We want the effective electron mass of K2SnCl6 (P4/mnc) to come to 0.61 mₑ, within 0.01 mₑ, by changing the strain along [001] under uniaxial stress. Calculations with r2SCAN in VASP show when it does. Keep in mind that runs can be done at -3, -1.5, 0, +1.5 and +3 % and nowhere in between.

At 0 %, the first result is 0.63 mₑ. We are too high, and a single run says nothing about the direction. So we also run at +3 %, which gives 0.68 mₑ.

A linear estimate from the last two runs points to about -1.2 %, so we run at -1.5 %, the closest setting, and get 0.61 mₑ. The result is within the tolerance, so no more runs are needed. The search took three runs.